One candidate at a time, LAK calculations in VASP are used to find which of 11 crystals that contain indium reaches a band gap of 4.39 eV, to within 0.20 eV.

From earlier calculations, the volume per atom is available for every candidate. These values are tabulated below.

| candidate | structure | volume per atom (Å³) |
|---|---|---|
| InAlN2 | R3m | 13.250 |
| AlInP2 | Pmn2_1 | 23.535 |
| In3Pd8Bi | P-6m2 | 18.600 |
| In2SbP | R3m | 31.845 |
| AlGaIn4N6 | P3 | 14.342 |
| AlIn3As2P2 | Pmm2 | 26.573 |
| Al2In2Sb3As | Amm2 | 32.029 |
| AlInB2O6 | R-3 | 9.288 |
| AlGaIn4P6 | Cm | 24.641 |
| TaInO4 | P2/c | 12.406 |
| Ga4InN5 | I-4m2 | 12.589 |

Previous results show that, for crystals that contain indium, the volumes per atom and band gaps mostly move in opposite directions: a larger volume per atom goes with a smaller band gap. The choice was made accordingly.

AlInB2O6 is calculated first: 4.91 eV.

The value exceeds the target. A larger volume per atom is chosen, that of Ga4InN5 (12.589 Å³), giving 1.55 eV.

The target corresponds, by a straight line through the two latest results, to a volume per atom of about 9.799 Å³. TaInO4 is closest at 12.406 Å³. It gives 4.37 eV.

This result meets the target of 4.39 eV, so the crystal sought has been found, after three runs.